## How to screen crystals of space group P-3m1 for a target density

In this example, the question is which of 10 crystals of space group P-3m1 has a density of 10.512 g/cm³, within 0.300 g/cm³. We calculate the density for one candidate at a time, using PW91 in VASP 6.6.1. Before starting, here is the mean atomic mass of each candidate, which is already known.

```
candidate   mean atomic mass (u)
ZrTiMo4N6                   50.6
Ba3ZrHf2O9                  66.9
AlPd2Si2                    59.2
Al2CuRu3                    70.1
TiAl                        37.4
Cu2AuBi3                   158.5
CoRh                        80.9
SiGe5                       65.2
Si2Sn                       58.3
Ba3SrTa2O9                  67.0
```

For crystals of space group P-3m1, earlier results show a common pattern: when the mean atomic mass is higher, the density is mostly higher as well. Let's use that to pick candidates.

As a first try, Ba3SrTa2O9 gives 6.956 g/cm³. That falls short, so the next candidate is CoRh, with a higher mean atomic mass of 80.9 u. Its result is 10.570 g/cm³. Here we have found the crystal we wanted, after two runs.